Tuning the density of VPbN2 (R-3m) by pressure

Which pressure gives VPbN2 (R-3m) a density of 9.77 g/cm³, within 0.04 g/cm³? This is determined with PBEsol in GPAW 26.7.0. The settings open to calculation are 0, 4, 8 and 12 GPa, and no others.

At 0 GPa the result is 9.48 g/cm³. The current value is too low. It is known that pressure raises the density. The next setting is therefore 8 GPa, giving 9.98 g/cm³.

The last two runs, joined by a straight line, put the target at about 4.6 GPa. The run at 4 GPa, nearest available, gives 9.74 g/cm³. That meets the target: 4 GPa, with 9.74 g/cm³.

Each run described above appears in the following table, in chronological order.

| pressure (GPa) | density (g/cm³) |
|---|---|
| 0 | 9.48 |
| 8 | 9.98 |
| 4 | 9.74 |